**Product of resistivity and mean free path as a selection criterion for crystals that contain zinc**

The task is to find, among 8 crystals that contain zinc, one with a product of resistivity and mean free path of 8.4 ×10⁻¹⁶ Ω m² ± 0.3 ×10⁻¹⁶ Ω m². The candidates are calculated one after another with PBEsol in GPAW 26.7.0.

The table below gives the Fermi velocity of every candidate, taken from earlier calculations.

| candidate | mean Fermi velocity (×10⁵ m/s) |
|---|---|
| ZnInGe (half-Heusler) | 9.33 |
| ZnAl (Fd-3m) | 13.35 |
| NbZn3 (Cu3Au type) | 5.58 |
| ZnCu (Pmma) | 11.63 |
| ZnNiCu2 (P4/mmm) | 6.62 |
| TiZn3 (Fm-3m) | 3.58 |
| BaZn (CsCl type) | 6.38 |
| LaZnAl (P-6m2) | 3.13 |

For crystals that contain zinc, earlier results suggest that a higher Fermi velocity usually comes with a smaller product of resistivity and mean free path, so the choice follows that trend. For LaZnAl, chosen first, the result is 14.7 ×10⁻¹⁶ Ω m². Since the value exceeds the target, we turn to a crystal with a higher Fermi velocity, ZnInGe (9.33 ×10⁵ m/s). Its result is 8.6 ×10⁻¹⁶ Ω m². This matches the target of 8.4 ×10⁻¹⁶ Ω m² within the tolerance. The crystal sought has been found.